At which pressure does the lattice parameter a of NbC (rock salt) come to 4.439 Å, within 0.001 Å? This is answered with PBEsol in VASP 6.6.1. Runs are available only at 0, 2, 4 and 6 GPa.

At 0 GPa, the first run gives 4.448 Å. The result so far is too high. Since pressure usually shortens the lattice parameters, the next setting is 4 GPa. It gives 4.430 Å. A straight line through the last two runs reaches the target at about 2.0 GPa. The nearest setting available is 2 GPa. It gives 4.439 Å. This is within the tolerance. The search ends here.